I searched 15 crystals with the cubic perovskite structure for a maximum zone-centre phonon frequency without LO shift of 608.81 cm⁻¹, allowing 20.00 cm⁻¹. The calculations were made with PBE in VASP 6.6.1, one candidate after another. For each candidate, the bulk modulus has been calculated previously and is given in the following table.

```
candidate  bulk modulus (GPa)
BaTiO3                 161.66
RbCdCl3                 30.54
KZnF3                   70.99
MgTiO3                 180.54
TiInO3                 172.57
CsSrI3                  12.99
YFeO3                  162.37
CsPbBr3                 18.66
CaHfO3                 166.79
ScInO3                 124.03
YAlO3                  201.40
CsCdCl3                 30.13
PbTiO3                 172.46
HfSnO3                 167.58
CaMoO3                 188.39
```

For crystals with the cubic perovskite structure, earlier results indicate that the maximum zone-centre phonon frequency without LO shift is mostly higher where the bulk modulus is higher. The choice of candidates followed this.

Starting with TiInO3, I obtained a maximum zone-centre phonon frequency without LO shift of 501.66 cm⁻¹.

The result being too low, the next candidate was YAlO3, which has a higher bulk modulus (201.40 GPa). It gave 758.87 cm⁻¹.

A straight line through the last two results puts the target at a bulk modulus of about 184.58 GPa. Of the candidates left, CaMoO3 comes nearest, at 188.39 GPa, and it gave 651.27 cm⁻¹.

A linear estimate from the last two results gives a bulk modulus of about 183.26 GPa. The closest remaining candidate is MgTiO3, with 180.54 GPa, which gave 615.22 cm⁻¹.

This is the crystal sought. The search took four runs in total.